# MgO (rock salt): electron affinity against thickness of a film with (110) faces

The target is an electron affinity of 2.488 eV for MgO (rock salt), within 0.005 eV. The setting to vary is the thickness of a film with (110) faces. Each run uses PBEsol in the unnamed code. Runs are possible only at 4.5, 10.4, 16.4 and 22.3 Å.

At 22.3 Å, the first run gives 2.472 eV. The first run sat at an end of the range. Its value was too low. So only the settings on one side are left. We try 10.4 Å next and get 2.563 eV. One result at 10.4 Å and one at 22.3 Å lie on either side of the target. So we run at 16.4 Å. The result is 2.485 eV. The value lies within the tolerance, so we stop.

The table below lists all runs in the order in which they were made.

| thickness (Å) | electron affinity (eV) |
|---|---|
| 22.3 | 2.472 |
| 10.4 | 2.563 |
| 16.4 | 2.485 |